Among 11 crystals of three elements, we look for a minimum optical phonon frequency of 112.60 cm⁻¹, within 5.00 cm⁻¹, by computing one candidate at a time with PBEsol in VASP.

Earlier calculations give the following values of bulk modulus for the candidates.

| candidate | structure | bulk modulus (GPa) |
|---|---|---|
| BeCd2Se3 | I-4m2 | 59 |
| ScAlCu2 | Heusler | 118 |
| LiGaS2 | I-42d | 47 |
| Hf2TaC3 | I4/mmm | 285 |
| MgCd2S3 | P3m1 | 60 |
| Cs3RbBr4 | Im-3m | 16 |
| Ga3In2P5 | R3m | 75 |
| HfTaB2 | P4/mmm | 224 |
| NbMoN2 | Imm2 | 358 |
| NbTlPt | half-Heusler | 163 |
| KNbS3 | R3m | 56 |

In earlier results for crystals of three elements, crystals with a higher bulk modulus mostly show a higher minimum optical phonon frequency. The search relies on this trend.

The search begins with BeCd2Se3, which yields 35.57 cm⁻¹.

Since the result is too low, the next candidate has a higher bulk modulus. HfTaB2 (224 GPa) gives 139.54 cm⁻¹.

A linear estimate from the last two results places the target near a bulk modulus of 181 GPa. The nearest remaining candidate, NbTlPt with 163 GPa, yields 149.20 cm⁻¹.

With NbTlPt, the value moves the wrong way, which shows that factors besides the bulk modulus matter. We proceed with further candidates. Since the result is too high, the next candidate has a lower bulk modulus. Ga3In2P5 (75 GPa) gives 42.94 cm⁻¹.

A straight line through the last two results puts the target at a bulk modulus of about 133 GPa. Of the remaining candidates, ScAlCu2 comes closest (118 GPa) and gives 116.86 cm⁻¹.

The value matches the target of 112.60 cm⁻¹ within the tolerance, so this crystal ends the search after five runs.